### Screening crystals of three elements for a chosen longitudinal speed of sound

The problem is to find which of 11 crystals of three elements has a longitudinal speed of sound of 5.6 km/s, within 0.1 km/s. The longitudinal speed of sound is calculated with PET-OMAD-S in UPET 0.3.1, for one candidate at a time. Earlier calculations provide the volume per atom for every candidate. These values are collected below.

| candidate | structure | volume per atom (Å³) |
|---|---|---|
| Mg6Bi3Sb | Cm | 27.08 |
| Si5Ge7P16 | P1 | 19.98 |
| VRuSi | half-Heusler | 15.04 |
| Rb4Br3Cl | Pm-3m | 38.92 |
| Pt2SiGe | P2_1/c | 15.52 |
| MgHgSe2 | R3m | 27.44 |
| LiLa2Rh2 | P4/mbm | 22.23 |
| Ba2Ge5Sn | Amm2 | 25.73 |
| Lu2Mg3Sc | P-3m1 | 24.03 |
| Ti2TaBi | P4/mmm | 18.56 |
| RbMgF3 | cubic perovskite | 13.39 |

Earlier results for crystals of three elements show that those with a larger volume per atom mostly have a lower longitudinal speed of sound. This guides the choice of the next candidate.

Starting with Pt2SiGe, we obtain 4.4 km/s.

The result falls short of the target. We therefore turn to RbMgF3, whose volume per atom is smaller at 13.39 Å³, and obtain 5.6 km/s.

The value is within the tolerance of the target, and this crystal is the one sought.